This search concerns RbLiAu2 (P4/mmm) and its lattice parameter a. The target is 3.2329 Å, with a tolerance of 0.0100 Å. The setting to vary is the pressure, and the runs use PBEsol in VASP. Runs can be carried out at 0, 2, 4 and 8 GPa and at no other settings.

The search starts at 8 GPa. The result is 3.0682 Å. The last value was too low. It is known that pressure usually shortens the lattice parameters. We therefore try 2 GPa. With this setting the result is 3.2397 Å. This is within the tolerance of the target. The search stops here. By interpolation, the setting for exactly 3.2329 Å is about 2.24 GPa.